We want to find the share of Sc replaced by Y at which CuScO2 (R-3m) has a volume per atom of 13.504 Å³, to within 0.100 Å³, using r2SCAN in the unnamed plane-wave code. Only the settings 0, 33.3, 66.7 and 100 % are available for runs, so the search is limited to these.

The search begins at 66.7 %, where the value is 14.405 Å³.
This is too high, and a single run does not tell us which way to go, so a second run is made at 33.3 %. It gives 13.540 Å³.
The result is within the tolerance, which completes the search after two runs.